Here we search among crystals. There are 11 crystals that contain iodine to choose from. We want an elastic constant C12 of 60 GPa (within 2 GPa). Each calculation uses SIESTA with PBE and covers one candidate. From earlier calculations, we have the following values of formation energy.

```json
[
  {"candidate": "Ti2PI", "structure": "P-6m2", "formation energy (eV/atom)": -0.69},
  {"candidate": "Cs5ICl4", "structure": "P4/mmm", "formation energy (eV/atom)": -2.07},
  {"candidate": "La2Ir2I", "structure": "P6_3/mmc", "formation energy (eV/atom)": -1.03},
  {"candidate": "K5ICl4", "structure": "P4/mmm", "formation energy (eV/atom)": -1.94},
  {"candidate": "Ti4P2IBr", "structure": "P-6m2", "formation energy (eV/atom)": -0.79},
  {"candidate": "Li3AuI4", "structure": "I4/mmm", "formation energy (eV/atom)": -1.00},
  {"candidate": "KTlI2", "structure": "P-3m1", "formation energy (eV/atom)": -1.39},
  {"candidate": "Cs4In3TlI8", "structure": "P-3m1", "formation energy (eV/atom)": -1.31},
  {"candidate": "Rb5ICl4", "structure": "P4/mmm", "formation energy (eV/atom)": -1.98},
  {"candidate": "Cs4InTl3I8", "structure": "P-3m1", "formation energy (eV/atom)": -1.36},
  {"candidate": "Cs3Rb2I3Br2", "structure": "I4/mmm", "formation energy (eV/atom)": -2.02}
]
```

In earlier results for crystals that contain iodine, formation energy and elastic constant C12 mostly rise together. So we pick candidates by their formation energy.

The first candidate is Cs4In3TlI8. Its elastic constant C12 comes out at 10 GPa.

To bring the value up, the next candidate has a higher formation energy: Ti2PI (-0.69 eV/atom). The result is 60 GPa.

So this is the crystal that matches the target of 60 GPa. The search ends.